We look for the biaxial strain in the (100) plane that gives MgFe2O4 (I4_1/amd) a volume per atom of 10.65 Å³, within 0.01 Å³, using PBEsol calculations in VASP. For this exercise, the available settings are limited to 0, +0.8, +1.6 and +2.4 %.

Starting at +1.6 %, the result is 10.74 Å³.

So far the result is too high, and it is known that stretching a crystal usually gives it more volume. The search therefore continues with +0.8 % and obtains 10.65 Å³.

Since this is within the tolerance, no further runs are needed. In total the search took two runs.